Dependence of the mean nearest-neighbour distance of MgMnSe2 (P-4m2) on pressure

For MgMnSe2 (P-4m2), the pressure is varied until the mean nearest-neighbour distance lies within 0.001 Å of 2.534 Å. The mean nearest-neighbour distance at each setting is calculated with PBE in the unnamed plane-wave code. Runs are available only at 0, 0.5, 1 and 1.5 GPa.

Run 1 at 0 GPa: 2.543 Å.
The last result is too high. Given that pressure usually brings the atoms closer together, the search continues with 0.5 GPa. The result there is 2.534 Å.
The search is complete after two runs, since this value is within the tolerance.